**Finding the pressure that gives InCuO (P4_322) a chosen mean nearest-neighbour distance**

The question is which pressure brings the mean nearest-neighbour distance of InCuO (P4_322) to 1.992 Å, within 0.001 Å. Calculations with MACE-MPA-0 in MACE 0.3.16 answer it. The set of possible settings is limited to 0, 1.5, 3, 4.5 and 6 GPa.

The first run, at 0 GPa, gives 2.022 Å. The value so far is too high. It is known that pressure usually brings the atoms closer together. This points to 1.5 GPa. The run there gave 2.014 Å. The linear estimate from the last two runs is about 5.6 GPa. The closest setting on offer is 6 GPa. The result is 1.992 Å. The target is met at 6 GPa, with 1.992 Å. In total, three runs were needed.

All runs appear below in the order in which they were made.

```
pressure (GPa)  mean nearest-neighbour distance (Å)
0                                             2.022
1.5                                           2.014
6                                             1.992
```